Lattice parameter b of Si3GeSn2N8 (Pm) as a function of share of Si replaced by C

Calculations with PET-OMat-S+D3(BJ) in UPET are used to find the share of Si replaced by C at which Si3GeSn2N8 (Pm) attains a lattice parameter b of 3.035 Å, to within 0.010 Å. Runs can be carried out at 0, 33.3, 66.7 and 100 %, and at no other setting.

At 100 %, the initial run gives 2.888 Å.

The value from the first run, made at the end of the available range, is too low. The search accordingly moves to the settings that remain on one side, beginning with 33.3 %, which gives 3.055 Å.

Since the results at 33.3 % and 100 % bracket the target, 66.7 % is chosen next. The run gives 3.002 Å.

No setting in the available range achieves the target of 3.035 Å within the tolerance. The results for 33.3 % and 66.7 %, which are neighbours, lie on either side of it. The nearer of the two is 33.3 %, at 3.055 Å, and a straight line through both results crosses the target at approximately 46 %.